The question here is at which share of Zr replaced by Ti the volume per atom of ZrRe2 (P6_3/mmc) reaches 16.22 Å³, to within 0.06 Å³. We answer it with PBEsol calculations in CP2K 2026.2. The available settings are 0, 25, 50, 75 and 100 %. Any answer therefore has to be one of these values.

The first run, at 25 %, gives 16.76 Å³. The value is too high so far. Since one result says nothing about the direction, we try a second setting, 75 %, and obtain 16.18 Å³. This result meets the target within the tolerance, so we stopped the search at this point.